The question is at which biaxial strain in the (010) plane the minimum direct gap of AlInCu2O4 (C2/m) reaches 1.459 eV, within 0.007 eV. I answer it with PBE+U+D3 calculations in SIESTA. I relaxed the crystal structures beforehand with PBEsol, a different method from the one behind these values. The available runs cover -1, -0.5, 0, +0.5 and +1 %, with nothing in between.

My first run is at 0 %. It gives 1.437 eV. The value lies below the target. To find the direction, I add a run at +0.5 %, which gives 1.400 eV. Going by a straight line through the last two points, the target lies at about -0.30 %. So I take -0.5 %, the nearest setting, which gives 1.472 eV. Although 1.459 eV falls between the results for the neighbouring settings -0.5 % and 0 %, neither of them comes within the tolerance, so the search ends without a match. Of the two, -0.5 % comes closest with 1.472 eV, and interpolating linearly between them puts the target near -0.31 %.

I put all the runs described so far into the following table, in the order I made them.

| strain (%) | minimum direct gap (eV) |
|---|---|
| 0 | 1.437 |
| 0.5 | 1.400 |
| -0.5 | 1.472 |